# Tuning the volume per atom of AlCu (CsCl type) by pressure

The aim is to find the pressure at which the volume per atom of AlCu (CsCl type) reaches 12.580 Å³, within 0.030 Å³. This is determined by a series of AM05 calculations in SIESTA. Calculations are available only at the following settings: 0, 2, 4, 6 and 8 GPa.

At 0 GPa, the initial calculation yields 12.919 Å³.

The result up to this point is too high. Given that pressure lowers the volume per atom, the setting 4 GPa is examined next. It gives 12.573 Å³. With this result inside the tolerance, the search is complete after two runs.